Using PBE in CP2K, I look for the strain along [110] under uniaxial stress at which the minimum direct gap of WO3 (ReO3 type) equals 1.679 eV, within 0.004 eV. I can only run the calculations at -1.5, -1, -0.5 and 0 %, so the answer must be picked from these settings.

I begin with −1.5 %, which yields 1.644 eV. Too low on the first run, at a setting that cannot be pushed further: so the remaining candidates all lie on one side. The next run uses −0.5 % and gives 1.709 eV.

Drawing a straight line through the last two results, I expect the target near −0.96 %. I run the closest available setting, −1 %, and get 1.679 eV. The result lies within the tolerance, so I am done after three runs.